Here we search 11 crystals that contain aluminium for a formation energy of -2.01 eV/atom. The tolerance is 0.07 eV/atom. We calculate one candidate after the other with SevenNet-l3i5 in SevenNet. Here is the volume per atom of each candidate, as found in earlier calculations.

```json
[
  {"candidate": "LiAlSn2O6", "structure": "Pmm2", "volume per atom (Å³)": 12.6},
  {"candidate": "Al5GaAs5P", "structure": "P3m1", "volume per atom (Å³)": 18.4},
  {"candidate": "Zn2Al2O5", "structure": "P6_3/mmc", "volume per atom (Å³)": 10.6},
  {"candidate": "ZnAlInO4", "structure": "R3m", "volume per atom (Å³)": 11.6},
  {"candidate": "AlCdAuO4", "structure": "R3m", "volume per atom (Å³)": 12.8},
  {"candidate": "AlPd6BBi", "structure": "P-6", "volume per atom (Å³)": 15.3},
  {"candidate": "Al3NiCu", "structure": "P3m1", "volume per atom (Å³)": 14.3},
  {"candidate": "Al2GaB2N5", "structure": "R3m", "volume per atom (Å³)": 9.0},
  {"candidate": "Al2Pt", "structure": "antifluorite", "volume per atom (Å³)": 17.5},
  {"candidate": "V6AlAs", "structure": "Pm-3", "volume per atom (Å³)": 13.7},
  {"candidate": "AlGa3Ag4S8", "structure": "C2", "volume per atom (Å³)": 22.1}
]
```

Earlier results give us a rule of thumb for crystals that contain aluminium. When the volume per atom is larger, the formation energy is mostly higher too. This guides which candidate we try.

The first candidate is Al5GaAs5P. Its formation energy comes out as -0.25 eV/atom. Too high. The next candidate should have a smaller volume per atom. We choose Zn2Al2O5, whose volume per atom is 10.6 Å³, and get -2.24 eV/atom. A linear estimate through the last two points gives a volume per atom of about 11.5 Å³. Among the remaining crystals, ZnAlInO4 is nearest (11.6 Å³). We get -2.04 eV/atom. So the search ends here, after three runs. This is the crystal we wanted.